For Sn3N4 (P6_3/m), the share of Sn replaced by Ge that gives a lattice parameter c of 3.2100 Å, within 0.0200 Å, is sought here with PBEsol in GPAW 26.7.0. Calculations can be carried out only at the following settings: 0, 16.7, 66.7, 83.3 and 100 %.

The search starts at 83.3 %, which gives 3.1477 Å. Too low so far. With only one run the direction is unknown, so 100 % is tried next and gives 3.0981 Å. The last two runs, joined by a straight line, put the target near 62 %. 66.7 % is the closest available setting and gives 3.1968 Å. This is within the tolerance of the target, and the search ends.